Sought is the one among 9 crystals of space group Imm2 whose minimum direct gap equals 1.671 eV within 0.100 eV. Each candidate is calculated in turn with PBE using GPAW. For each candidate, earlier calculations provide the volume per atom:

```
candidate  volume per atom (Å³)
Al3AsP2                   21.77
Si3Ge3N8                   9.37
BaSrZr2O6                 14.61
Al2GaAsP2                 21.89
BaHfAl2O6                 11.29
Zn2CdSeS2                 23.03
CaHfAl2O6                 10.28
SrHfAl2O6                 10.67
Al2InAs3                  25.33
```

Guiding the choice is a trend seen in earlier results for crystals of space group Imm2: a larger volume per atom mostly goes with a smaller minimum direct gap.

A first calculation, for Al2InAs3, yields a minimum direct gap of 0.883 eV. With the value below the target, Al3AsP2 is tried next for its smaller volume per atom of 21.77 Å³. The result is 1.605 eV. With this crystal found, the search is complete after two runs.